To find the isotropic strain that brings the pressure of Ge (diamond) to −4.4 GPa (within 0.2 GPa), I ran a series of r2SCAN calculations with the unnamed code. For this one, runs can be done at +0.5, +1, +1.5, +2, +2.5 and +3 % and nowhere in between.

Starting at +1.5 %, the run gives −2.8 GPa. At this point the result is too high. The physics helps here: compressing the lattice raises the pressure. So +2.5 % is the sensible next step, and it returns −4.4 GPa. The result is within the tolerance around the target, which ends the search after two runs.